# Finding the biaxial strain in the (100) plane that gives Zn3Se2S (Cmc2_1) the wanted band gap

For Zn3Se2S (Cmc2_1), we search for the biaxial strain in the (100) plane that gives a band gap of 1.602 eV, within 0.006 eV. Each run uses PBEsol in Quantum ESPRESSO. We pick the answer from -4.5, -3, -1.5 and 0 %, because those are the only settings we can run.

Our first run uses -3 % and returns 1.641 eV.

This is too high, and one run does not show which way to go, so we try -4.5 % next. It gives 1.670 eV.

A straight line through the last two runs reaches the target at about -1.0 %. The nearest available setting is -1.5 %, which gives 1.603 eV.

With this result inside the tolerance, the search is complete.